### The share of S replaced by Se required for a set formation energy in Mo2TeS3 (single layer)

Problem: find the share of S replaced by Se for which the formation energy of Mo2TeS3 (single layer) equals −0.794 eV/atom within a tolerance of 0.010 eV/atom. Calculations use LDA in VASP. Consider only 0, 16.7, 66.7, 83.3 and 100 %, since runs at any other setting are not possible here.

A first calculation at 100 % gives −0.567 eV/atom. The first value is too high, and it was obtained at an end of the range. Only one direction is left. Setting 66.7 % gives −0.657 eV/atom.

The line through the two most recent results meets the target at roughly 16 %. Rounded to an available setting, this is 16.7 %, giving −0.793 eV/atom. The result is within the tolerance of the target value, so no further run is needed. The search took three runs.